## Which of the films that contain gallium had the electron affinity we wanted

We had 14 films that contain gallium and wanted one with an electron affinity of 3.801 eV, give or take 0.050 eV. Each candidate took its own HSEsol calculation in VASP 6.6.1, one after the other. Before any of this, the crystal structures had been relaxed with PBEsol. The table below gave the band gap for every candidate, taken from earlier calculations.

```
candidate            crystal structure                    film  band gap (eV)
AlGa2SbAs2(010)                   Imm2                   4.1 Å           1.79
Ga2In2AsPN2(11-20)                   –   7 Å, P at the surface           0.38
AlGaCu2O4(001)                    Pnnm                   5.8 Å           2.57
AlGa3InAs5(010)                   Imm2                   8.1 Å           1.54
Ga4InSbAs4(11-20)                  R3m                   4.1 Å           2.05
Ga2BiAs(110)                         –  9 Å, As at the surface           0.44
ScAl2Ga3N6(10-10)                 P31m                  14.5 Å           3.58
Sc2Ga3N5(110)                        –  8 Å, Sc at the surface           1.53
Ga3SbAsP(11-20)                   P3m1                   8.1 Å           1.43
AlGaInAs3(100)                    Imm2                   8.2 Å           1.59
Ga2In2SbAsN2(11-20)                  –  7 Å, Sb at the surface           0.44
Al3Ga2As3P2(100)                  Imm2                   7.9 Å           1.73
Ga2AsP(11-20)                      R3m                   7.8 Å           1.68
GaCuSe2(110)                     I-42d                   7.9 Å           2.08
```

Earlier results for films that contain gallium showed that those with a larger band gap mostly had a smaller electron affinity. We used that to guide the choice.

We picked Ga2In2AsPN2(11-20) to start with, and it came out at 4.591 eV. It was too high, so we went for a crystal with a larger band gap. That was Sc2Ga3N5(110), at 1.53 eV, and it came out at 1.964 eV. To bring the value up, the next pick had a smaller band gap. It was Ga2BiAs(110), whose band gap was 0.44 eV, and the result was 4.414 eV. Since the result was above the target, we moved to a larger band gap and took Ga3SbAsP(11-20) (1.43 eV), which gave 3.909 eV. The search came up empty. What we had computed, together with the rule behind the search, put the wanted band gap between 1.43 eV and 1.53 eV. When we went through the candidates not yet tried, none of them had a band gap in that interval. Our closest result was 3.909 eV, for Ga3SbAsP(11-20).